Finding the share of Sn replaced by C that gives SiSn (P-6m2) the wanted lattice parameter c

This search looks for the share of Sn replaced by C that brings the lattice parameter c of SiSn (P-6m2) to 5.673 Å, within 0.080 Å, using r2SCAN in VASP 6.6.1. Runs are possible only at 0, 33.3, 66.7, 83.3 and 100 %.

First run at 100 % gives 5.358 Å. 66.7 % comes next, because the first run, made at an extreme setting, gave too low a value and left settings on one side only. Result: 5.716 Å. Close enough to 5.673 Å, and the search stops here.